The question is which of 14 crystals of space group P6_3mc that contain oxygen reaches a band gap of 3.07 eV within 0.20 eV. Calculations with PBEsol in VASP address one candidate at a time.

The mean nearest-neighbour distance of each candidate is known from earlier calculations:

```
candidate  mean nearest-neighbour distance (Å)
SiCO4                                     1.41
TiCO4                                     1.45
HfSiO4                                    1.68
SnSiO4                                    1.66
BaMnO3                                    2.09
CdCu2O3                                   1.97
Mg2Pt3O8                                  2.00
AlPO4                                     1.56
VAlO4                                     1.71
MgCd4O5                                   2.13
CaAlPO                                    2.05
Mg6SiO8                                   1.83
SiSn6O8                                   1.94
Ca2SiO4                                   1.77
```

For crystals of space group P6_3mc that contain oxygen, earlier results indicate that band gaps mostly fall as mean nearest-neighbour distances rise. Candidates are chosen accordingly.

MgCd4O5 is calculated first: 0.00 eV. Below target. Mg6SiO8, whose mean nearest-neighbour distance is smaller at 1.83 Å, gives 0.59 eV. The value is too low. AlPO4, with a smaller mean nearest-neighbour distance of 1.56 Å, comes next and gives 5.45 eV. A straight line through the last two results puts the target at a mean nearest-neighbour distance of about 1.69 Å. Nearest among those left: HfSiO4 (1.68 Å), giving 4.92 eV. A candidate with a larger mean nearest-neighbour distance should bring the value down. The next one is Ca2SiO4, whose mean nearest-neighbour distance is 1.77 Å, and it gives 3.24 eV. This crystal is the one sought. Search complete.